We looked among 10 crystals that contain hafnium for one whose band gap came to 4.08 eV, within 0.20 eV, calculating one candidate after another with HSE06 in VASP 6.6.1. All crystal structures had been relaxed beforehand using PBEsol.

Each candidate's mean atomic mass was already available and is listed below.

```
candidate,mean atomic mass (u)
Ba4HfO6 (R-3c),74.9
HfSO (P2_13),75.5
ZrHfTi2O8 (P1),41.1
ZrHf2TiO8 (I-42m),52.0
HfNbNO3 (P2_1),55.6
CsRbHfI6 (F-43m),128.7
ZrHfSiGeO8 (I-4m2),41.5
HfW3O8 (P2/m),71.5
Hf5TiN6 (P4/mmm),85.4
HfSiO4 (I4_1md),45.1
```

Earlier results for crystals that contain hafnium showed that those with a higher mean atomic mass mostly had a smaller band gap, and this guided the choice.

The first candidate was ZrHfSiGeO8, with a band gap of 6.73 eV. That was too high, so the next candidate had a higher mean atomic mass: Ba4HfO6, with 74.9 u. It gave 4.57 eV. Joining the last two results with a straight line suggested a mean atomic mass near 82.5 u. Hf5TiN6, at 85.4 u, was the nearest remaining choice and gave 0.00 eV. Fitting a straight line to the two latest results gave a mean atomic mass of about 76.0 u. The nearest remaining candidate, HfSO with 75.5 u, yielded 3.96 eV. This was the crystal in question, since its value lay within the tolerance of the target.